We look for the pressure that brings the volume per atom of CO2 (Cmce) to 12.97 Å³, with a tolerance of 0.09 Å³. Each run uses optB86b-vdW in VASP. For this task, you pick your runs from 0, 0.5, 1 and 2 GPa and from nothing else.

A first calculation at 0 GPa gives 14.07 Å³.
The current value is too high. From physics we know that pressure lowers the volume per atom, so 0.5 GPa is the sensible next choice. It yields 13.46 Å³.
A straight line through the last two runs reaches the target at about 0.90 GPa. The nearest available setting is 1 GPa, which gives 13.01 Å³.
That meets the target within the tolerance. The search ends here, after three runs.